# The formation energy of crystals that contain germanium: locating a target value

Among 11 crystals that contain germanium, one is to be found whose formation energy equals -0.60 eV/atom within a tolerance of 0.07 eV/atom. The candidates are calculated one after another, with PBE in SIESTA. The table below lists the volume per atom of the candidates, taken from earlier calculations.

```
candidate          volume per atom (Å³)
Co2PdPtGe4 (Pm)                  15.208
LaPd2Ge2 (I4/mmm)                20.060
NbMoSi2Ge2 (F222)                15.253
SiGe5Sn2 (P3m1)                  26.984
ZrTi2GeO8 (Imm2)                 11.150
SiGe3 (P6_3mc)                   23.430
Ti3PtGe4 (Pm)                    16.710
ZrTi3Si3Ge (Pm)                  16.108
MgZnGeO3 (P3m1)                  13.842
Si3Ge8Pb3 (Cm)                   27.087
NiRuGe2 (P4/mmm)                 13.782
```

The selection is guided by earlier results for crystals that contain germanium, in which a larger volume per atom mostly accompanies a higher formation energy. The search is begun with MgZnGeO3, for which -1.58 eV/atom is obtained. Since the result falls short of the target, the next candidate should have a larger volume per atom. LaPd2Ge2 is chosen (20.060 Å³), and -0.83 eV/atom is obtained. A straight-line estimate gives a volume per atom of approximately 21.967 Å³ for the target. Of the candidates left, SiGe3 lies nearest, at 23.430 Å³, and a value of 0.03 eV/atom is found. On the basis of the results obtained and the rule used to guide the search, the required crystal is expected to have a volume per atom between 20.060 Å³ and 23.430 Å³. None of the candidates not yet calculated falls within this interval. The closest value found is that of LaPd2Ge2, -0.83 eV/atom, and the search is therefore ended after three runs.